# Dependence of the mean nearest-neighbour distance of Pt (fcc) on biaxial strain in the (001) plane

For Pt (fcc), the biaxial strain in the (001) plane yielding a mean nearest-neighbour distance of 2.754 Å to within 0.002 Å is sought. rev-vdW-DF2 calculations with CP2K 2026.2 are used for this purpose. Runs could be performed at -1.5, -1, -0.5 and 0 % only.

A value of 2.769 Å results from the initial calculation at -1 %.

Because stretching a crystal usually moves its atoms apart and the current value was too high, -1.5 % was chosen for the next run, giving 2.755 Å.

The target of 2.754 Å is thus met within the tolerance, and no further runs were required.